Locating the strain along [0001] under uniaxial stress at which NbW2Mo3Se6S6 (P-62m) reaches a target volume per atom

We search for the strain along [0001] under uniaxial stress at which the volume per atom of NbW2Mo3Se6S6 (P-62m) reaches 19.32 Å³ within 0.05 Å³, using rev-vdW-DF2 calculations in VASP. The available settings are limited to -3, -1.5, 0, +1.5 and +3 %.

A first run at −1.5 % gives a value of 19.03 Å³. The current value is too low. Since stretching a crystal usually gives it more volume, the next run uses 0 % and gives 19.29 Å³. This satisfies the tolerance, and the search concludes.